We want to find the strain along [100] under uniaxial stress at which HfTaNbN3 (P2_1/m) has a volume per atom of 10.71 Å³, allowing 0.01 Å³ either way. Each run is a calculation with PBEsol in VASP. Runs are available at -2.4, -1.6, -0.8 and 0 % and at no other settings.

We start at 0 % and get 10.82 Å³. The result is too high, and stretching a crystal usually gives it more volume. Following that, we choose -1.6 % for the next run and obtain 10.75 Å³. Drawing a straight line through the last two results, we expect the target near -2.51 %. We run at -2.4 %, the closest setting we can use, and get 10.71 Å³. This result is close enough to the target, so the search stops after three runs.